Tuning the minimum direct gap of Al5In3Sb8 (Cm) by biaxial strain in the (010) plane

Using PBEsol in the unnamed plane-wave code, we looked for the biaxial strain in the (010) plane at which the minimum direct gap of Al5In3Sb8 (Cm) comes to 0.420 eV, allowing a deviation of 0.040 eV. Calculations are available only at 0, +1, +2 and +3 %, so the answer is limited to these settings.

The search began at 0 %, where the value is 0.695 eV. With the first run at an extreme setting giving too high a value, there was only one way to go, and +2 % was run next, giving 0.346 eV.

With the target between the values at 0 % and +2 %, we tried +1 %, between the two, which yields 0.524 eV. None of the available settings gives a result within the tolerance of the target. The target, 0.420 eV, sits between the results at the adjacent settings +1 % and +2 %. The closer one is +2 %, at 0.346 eV, and linear interpolation places the target at roughly +1.6 %.